### Determination of the share of Nb replaced by Ta at which Nb3W3C5 (Cm) attains a specified longitudinal speed of sound

Calculations with PET-MAD-S 1.6 in UPET are carried out at several values of the share of Nb replaced by Ta until the longitudinal speed of sound of Nb3W3C5 (Cm) lies within 0.02 km/s of 6.01 km/s. Calculations are available at the following settings only: 0, 33.3, 66.7 and 100 %.

A first run at 66.7 % gives 5.90 km/s.

This is too low, and a single run cannot show which way to move, so a second run is made at 33.3 %. It gives 5.93 km/s.

Since the last step helped but fell short, the setting is taken further, to 0 %, where the result is 6.05 km/s.

No available setting meets the target. Settings 0 % and 33.3 % are adjacent and bracket 6.01 km/s, yet both miss it by more than the tolerance. The nearer result, 6.05 km/s, comes from 0 %, and a straight line between the two results crosses the target at roughly 11 %.